Searching crystals that contain indium for a target band gap

There are 12 crystals that contain indium to choose from. We want one with a band gap of 1.2 eV, give or take 0.1 eV. Each candidate is calculated in turn with PBE in SIESTA. For each candidate, the mean nearest-neighbour distance comes from earlier calculations. They are listed here.

\begin{tabular}{lr}
\hline
candidate & mean nearest-neighbour distance (Å) \\
\hline
InBiN2 (R-3m) & 2.45 \\
AlGa4InN6 (Cm) & 1.97 \\
In5Sb4P (R3m) & 2.79 \\
LiInW2O8 (P2) & 1.90 \\
YAl2In2N5 (Cm) & 2.01 \\
GaIn4Sb2As3 (R3m) & 2.68 \\
In3Au5Se4 (C2/m) & 2.66 \\
GaInAsP (Cm) & 2.51 \\
InAlN2 (Pmn2\_1) & 1.97 \\
Sc3InN4 (P2\_1/m) & 2.25 \\
GaIn2As3 (Cc) & 2.57 \\
Sr2TaInN4 (C2/m) & 2.30 \\
\hline
\end{tabular}

Earlier results for crystals that contain indium show a pattern. Those with a larger mean nearest-neighbour distance mostly have a smaller band gap. This guides the choice of the next candidate. For Sr2TaInN4, the first candidate, the band gap is 0.5 eV. Too low. YAl2In2N5 has a smaller mean nearest-neighbour distance, namely 2.01 Å, so it comes next. It gives 1.2 eV. That is close enough to 1.2 eV. The search among the crystals ends here.